The aim was to find, among 11 crystals of space group R32, a crystal with a transverse speed of sound of 2.675 km/s within 0.100 km/s. Calculations used PBEsol in VASP, one candidate after another.

The table below lists the mean nearest-neighbour distance of each candidate from earlier calculations.

```
candidate  mean nearest-neighbour distance (Å)
YGaO3                                    2.064
TaV2N3                                   2.088
W3P2N                                    2.333
GaInS3                                   2.474
AlFeO3                                   1.884
AlGaSe3                                  2.526
Ta2NbN3                                  2.212
YInO3                                    2.177
LuYO3                                    2.200
MgSiO3                                   1.843
YAlO3                                    2.007
```

Earlier results for crystals of space group R32 show that those with a larger mean nearest-neighbour distance mostly have a lower transverse speed of sound. We used this to guide the choice.

1. YGaO3 was calculated first. It gives 3.344 km/s.
2. To lower the result, we chose LuYO3, whose mean nearest-neighbour distance is larger (2.200 Å). This gives 3.022 km/s.
3. The linear estimate for the mean nearest-neighbour distance is 2.347 Å. Among those left, W3P2N is closest, at 2.333 Å. Its value is 2.711 km/s.

Its value matches 2.675 km/s within the tolerance, so this crystal is the one we looked for.